Search over share of Ti replaced by Zr for a target mean nearest-neighbour distance of TiCoSb (half-Heusler)

The target is a mean nearest-neighbour distance of 2.5917 Å for TiCoSb (half-Heusler), with a tolerance of 0.0050 Å. The setting varied is share of Ti replaced by Zr, and each point is calculated with r2SCAN in VASP. Runs are restricted to 0, 25, 50, 75 and 100 %, with no intermediate settings possible.

At 50 %, the first calculation yields 2.5751 Å. With the value too low and only one point so far, the next calculation is placed at 0 %, which yields 2.5349 Å. A straight line through the last two results puts the target near 71 %. We run the nearest available setting, 75 %, and get 2.5916 Å. This meets the target: at 75 % the value is 2.5916 Å, after three runs.